**Which of the crystals of space group I-4 has the wanted band gap?**

This search goes through 11 crystals of space group I-4, calculating one band gap at a time with PBEsol in VASP, until one comes within 0.1 eV of 0.9 eV.

From earlier calculations, the candidates have the following values of volume per atom.

```
candidate   volume per atom (Å³)
Zn5Te4Se                  26.751
ScCdSbS4                  26.532
AgGeBO4                   11.837
TlFeAg2S4                 22.173
LiAlGeO4                  12.198
GaCuHg2Te4                30.408
Ca2WTeO8                  12.878
ZrHfSn2O8                 11.280
AlGaAu2S4                 20.549
Li2CuPS4                  18.254
VBi2AsO8                  12.591
```

We can narrow the search with a trend seen in earlier results for crystals of space group I-4: those with a larger volume per atom mostly have a smaller band gap.

First, we calculate Li2CuPS4. The result is 2.1 eV. That is too high. Moving to a larger volume per atom, we take ScCdSbS4, whose volume per atom is 26.532 Å³. Its result is 0.9 eV. This result meets the tolerance, so this crystal is the one we wanted.